Goal: a volume per atom of 12.6 Å³, within 0.7 Å³, among 10 crystals that contain indium. Candidates are run singly with PET-OMAD-S in UPET 0.3.1.

The candidates, with their known mean atomic mass:

```
candidate     structure  mean atomic mass (u)
Sc2InC         P6_3/mmc                 54.19
InAlN2           Pna2_1                 42.45
ZnGaInTe4           I-4                108.62
Al3In3AsP5           Cm                 54.60
Al2GaIn4P7          R3m                 57.13
InSbAsP            Pmm2                 85.62
LaIn          CsCl type                126.86
YScInN3            P3m1                 48.45
GaInAs2           P-4m2                 83.60
Al5In2Sb2As5        R3m                 70.19
```

For crystals that contain indium, earlier results link a higher mean atomic mass to a larger volume per atom in most cases. This trend guides which candidate comes next.

ZnGaInTe4 is calculated first and gives 31.0 Å³. InAlN2 follows, chosen for its lower mean atomic mass of 42.45 u. Result: 12.7 Å³. This is close enough to 12.6 Å³. The crystal sought has been found after two runs.